**Ga4Sb2AsP (Pm): finding the strain along [100] under uniaxial stress that gives the wanted density**

At which strain along [100] under uniaxial stress does the density of Ga4Sb2AsP (Pm) reach 5.247 g/cm³, within 0.005 g/cm³? I answered this with r2SCAN calculations in GPAW 26.7.0. The only settings available for runs are -2.4, -1.2, 0, +1.2 and +2.4 %.

I started at 0 %, which gives 5.221 g/cm³. The result so far is too low. Since stretching a crystal usually lowers its density, I moved to −1.2 %, which gives 5.245 g/cm³. That is close enough to 5.247 g/cm³, so I ended the search here.